The aim is to find the share of Al replaced by Ga at which the Debye temperature of MgAl2O4 (spinel) equals 581.28 K to within 10.00 K. Calculations were performed with SG4 in VASP. The computed settings are restricted to 0, 25, 50, 75 and 100 %.

Starting at 75 %, the calculation gives 633.33 K.

The result lies above the target. A second run at 100 %, needed to establish the direction, gives 588.15 K. This value lies within the tolerance of the target, and the search stops here.